At which pressure does the minimum direct gap of AlInSbP (Pmm2) come to 0.442 eV, within 0.005 eV? This was determined from AM05 calculations performed in SIESTA. Runs are available at 0, 0.5, 1 and 2 GPa and at no other settings.

The first run was performed at 1 GPa and gave 0.394 eV. The result lies below the target. To establish the trend, a second point was calculated at 2 GPa, giving 0.440 eV. With this value inside the tolerance, the search was concluded.